Among 10 crystals of three elements, we look for one with a formation energy of −0.673 eV/atom, to within 0.100 eV/atom. Candidates are calculated one after another with PBE+U in VASP 6.6.1.

The volume per atom of every candidate is already known from earlier calculations. The table lists these values.

| candidate | volume per atom (Å³) |
|---|---|
| Eu2InSi2 (P4/mbm) | 25.4 |
| MnPbO4 (P2_1/c) | 15.3 |
| Gd4Ir3Ge8 (Pmm2) | 20.5 |
| Li12EuMg16 (I-43m) | 21.9 |
| LiCrF5 (P2_1/c) | 14.1 |
| Eu2YCo (Pnma) | 30.7 |
| GdGaB4 (Cmmm) | 10.8 |
| Y3MnO6 (Cmc2_1) | 13.4 |
| MgNi4O6 (Cmcm) | 9.5 |
| K3Mn2F7 (I4/mmm) | 16.5 |

Earlier results hold a useful trend for crystals of three elements. Their formation energies mostly rise with their volumes per atom, so a larger volume per atom points to a higher formation energy, and this guides the choice. Starting with Li12EuMg16, the formation energy comes out as −0.009 eV/atom. This is too high, so the next candidate has a smaller volume per atom: Gd4Ir3Ge8, at 20.5 Å³. It gives −0.680 eV/atom. Its value matches the target of −0.673 eV/atom within the tolerance, so this is the crystal we were looking for.